In this protocol the formation energy of 9 crystals that contain titanium is calculated one crystal after the other with PBE in VASP until one of them reaches -1.9214 eV/atom within 0.1000 eV/atom. The table below gives, for each candidate, the mean nearest-neighbour distance obtained in earlier calculations.

```
candidate   structure  mean nearest-neighbour distance (Å)
ZrTiNb2Si4       Pmmn                                2.606
TiAl2W         I4/mmm                                2.757
Ti2TaNbC4      P4/mmm                                2.193
HfTi2VSi4        Pmmm                                2.587
Ba2ZrTiO6       Fm-3m                                2.202
TiGe2            Fddd                                2.641
CaEuHfTiO6      F-43m                                2.144
Ti2InAgO6       I-42m                                2.053
Ti2SnPb3O9      P-3m1                                2.114
```

For crystals that contain titanium, earlier results indicate that a larger mean nearest-neighbour distance mostly comes with a higher formation energy, so the next candidate is picked accordingly.

The first candidate is Ti2TaNbC4, for which the formation energy comes out as -0.8090 eV/atom. Because the last result is too high, we move to Ti2InAgO6, whose mean nearest-neighbour distance of 2.053 Å is smaller. The calculation yields -2.0812 eV/atom. By a straight line through the last two results, the target lies near a mean nearest-neighbour distance of 2.071 Å. Ti2SnPb3O9 comes closest among the rest (2.114 Å) and gives -1.9895 eV/atom. This crystal thus meets the target within the tolerance, which concludes the search after three runs.